Finding the pressure at which TaVN2 (P4/mmm) reaches a given mean nearest-neighbour distance

In this exercise we look for the pressure at which TaVN2 (P4/mmm) has a mean nearest-neighbour distance of 2.134 Å, within 0.001 Å. The calculations are done with PBE in SIESTA. We are restricted to the settings 0, 2.5, 5 and 10 GPa, and no other runs can be performed.

A first calculation at 0 GPa yields 2.145 Å.

So far the value is too high. Since pressure usually brings the atoms closer together, the next setting should lie on the side that corrects this, and we therefore try 2.5 GPa, which gives 2.140 Å.

A straight line through the last two runs reaches the target at about 5.5 GPa. The nearest available setting is 5 GPa, and it gives 2.135 Å.

Since this is close enough to the target of 2.134 Å, no further runs are needed.